Which of 15 iodine-doped crystals that contain tellurium has a maximum gap near the Fermi level of 0.61 eV, within 0.03 eV? We answer this by calculating the maximum gap near the Fermi level with PBEsol in GPAW 26.7.0, one candidate after the other.

Earlier calculations have already provided the distance to the site's neighbours of these candidates. They are listed here.

```
candidate    crystal structure                            defect  mean distance to neighbours (Å)
ZnTe                    P6_422         I-doped, cell of 24 atoms                             2.93
Cd2TeSe                    R3m         I-doped, cell of 28 atoms                             3.04
GeTe                       R3m         I-doped, cell of 32 atoms                             3.08
BiSb3Te6                     –  I-doped, sheet, cell of 20 atoms                             3.24
Cd4TeSeS2                I-42m         I-doped, cell of 32 atoms                             2.98
Ga7Te10                    R32         I-doped, cell of 34 atoms                             2.88
GeSb2Te3Se                   –  I-doped, sheet, cell of 28 atoms                             3.02
Ge2TeSe                    R3m         I-doped, cell of 32 atoms                             3.08
Cd5Te4S                    R3m         I-doped, cell of 30 atoms                             3.02
Zn2TeSe                   P3m1         I-doped, cell of 36 atoms                             2.81
Al4Te2SeS                    –  I-doped, sheet, cell of 32 atoms                             2.89
Ba2GeTe2Se2             P2_1/m         I-doped, cell of 28 atoms                             3.05
BiSbTeSe2                    –  I-doped, sheet, cell of 20 atoms                             3.20
Ge2SnTe2Se                P3m1         I-doped, cell of 24 atoms                             3.04
AlGaTeS2                  Imm2         I-doped, cell of 30 atoms                             2.66
```

The search is guided by a trend seen in earlier results for iodine-doped crystals that contain tellurium. Those with a larger distance to the site's neighbours mostly have a smaller maximum gap near the Fermi level.

Our first calculation, for I-doped Al4Te2SeS, gives a maximum gap near the Fermi level of 1.09 eV. The target lies below this result, so the search continues with I-doped GeTe, which has a larger distance to the site's neighbours of 3.08 Å. It yields 0.35 eV. Since the value is too low, we pick I-doped Cd4TeSeS2, whose distance to the site's neighbours is smaller at 2.98 Å. The calculation gives 0.52 eV. The linear estimate from the last two results is a distance to the site's neighbours of about 2.93 Å. We take I-doped ZnTe, the nearest candidate left with 2.93 Å, and obtain 0.61 eV. This is the crystal the search was looking for.